Finding the share of Ca replaced by La that sets the bulk modulus of Ca (fcc)

The goal is a bulk modulus of 17.7 GPa for Ca (fcc), within 0.5 GPa. We vary the share of Ca replaced by La and calculate with PET-OMAD-S in UPET 0.3.1. Calculations are available only at 0, 50, 75 and 100 %.

At 50 %, the result is 20.5 GPa. The value lies above the target. A second run, at 0 %, gives 17.7 GPa and shows the direction. This value is close enough to 17.7 GPa. The search is complete after two runs.